# Search over biaxial strain in the (0001) plane for a target minimum direct gap in MgAl2O4 (R3m)

Using HSE06@PBE in GPAW, we searched for the biaxial strain in the (0001) plane that brings the minimum direct gap of MgAl2O4 (R3m) to 6.257 eV, with a tolerance of 0.004 eV. Before these calculations, the crystal structures had been relaxed with PBE. The calculations could only be carried out at -1.5, -1, -0.5 and 0 %, so the answer has to be read from these settings.

A first run at -1.5 % yielded 6.315 eV. Since the first result was too high and had come from a setting at the edge of the range, every remaining candidate lay on a single side of it. The search moved to -1 %, and this run gave 6.290 eV. The last two runs, joined by a straight line, point to about -0.34 %. At -0.5 %, the nearest setting we could use, the calculation gave 6.260 eV. This brought the search to an end after three runs: the setting -0.5 % gives 6.260 eV, as close to 6.257 eV as required.

The runs discussed in this report are summarised below, arranged in the order in which they were performed.

| strain (%) | minimum direct gap (eV) |
|---|---|
| -1.5 | 6.315 |
| -1 | 6.290 |
| -0.5 | 6.260 |